Finding which of the 12 crystals of the WC type has a density of 4.322 g/cm³, within 0.300 g/cm³, meant calculating the candidates one after the other, which I did with r2SCAN+rVV10 in VASP.

Below is a table of the candidates with their mean atomic mass, known in advance.

| candidate | mean atomic mass (u) |
|---|---|
| CoPd | 82.7 |
| VN | 32.5 |
| TiS | 40.0 |
| InN | 64.4 |
| NiMo | 77.3 |
| AgRu | 104.5 |
| AlCo | 43.0 |
| YN | 51.5 |
| ZrSe | 85.1 |
| IrRu | 146.6 |
| HfSe | 128.7 |
| TaCo | 119.9 |

Among crystals of the WC type, a higher mean atomic mass has mostly gone with a higher density in earlier results, which helped decide which candidate to try.

1. The first candidate was IrRu, with a density of 17.614 g/cm³.
2. Since the result was above the target, I moved to TiS, with a lower mean atomic mass of 40.0 u, and got 4.497 g/cm³.

That matches 4.322 g/cm³, so this crystal is the one the search was after.